The question: which of 12 crystals of three elements has a minimum direct gap of 1.873 eV, within 0.200 eV? The minimum direct gap is calculated with GLLB-SC in GPAW, for one candidate at a time. The structures were relaxed beforehand with rev-vdW-DF2.

We start from the mean atomic mass, which is known for all candidates:

| candidate | mean atomic mass (u) |
|---|---|
| MgPbS2 (R3m) | 73.91 |
| Mo2Te3Se (P3m1) | 108.95 |
| Tl3As5O9 (P31m) | 66.57 |
| Ca3SnI8 (P3m1) | 104.51 |
| WTeS (P-3m1) | 114.50 |
| Ge2As2Te5 (P-3m1) | 103.68 |
| BaSnF4 (P4/nmm) | 55.34 |
| W2SeS3 (Pm) | 90.47 |
| Ge8Se7S (Cm) | 72.87 |
| Al3B5N8 (Pmm2) | 15.44 |
| BiIO (P4/nmm) | 117.29 |
| B8PN7 (Fmm2) | 13.47 |

Among crystals of three elements, a higher mean atomic mass mostly goes with a smaller minimum direct gap. We use this to choose the next candidate. The first candidate is WTeS. Its minimum direct gap comes out at 1.625 eV. That is too low. So we pick a crystal with a lower mean atomic mass: Mo2Te3Se, whose mean atomic mass is 108.95 u. It gives 1.106 eV. So Mo2Te3Se moved us away from the target. The rule of thumb fails here, and the mean atomic mass is not the whole story. The search goes on. A lower mean atomic mass should bring the value up. So we try W2SeS3, at 90.47 u. The result is 2.006 eV. This crystal meets the target of 1.873 eV. The search is complete.